Finding the biaxial strain in the (100) plane at which MgZnSe2 (Cm) has a given in-plane stress

Find the biaxial strain in the (100) plane for which the in-plane stress of MgZnSe2 (Cm) equals 0.6 GPa, within 0.1 GPa. The calculations use PBEsol and run in VASP. A calculation is possible at -1.6, -0.8, +0.8 and +1.6 %, but at no other setting.

We start at -1.6 %. The result is -1.3 GPa. The value so far is too low. We know that more stretching needs more tensile stress. So the next setting is +0.8 %, on the side this points to. It gives 0.7 GPa.

The result lies within the tolerance. We are done after two runs. If we interpolate between the runs, the value 0.6 GPa lies at about +0.680 %.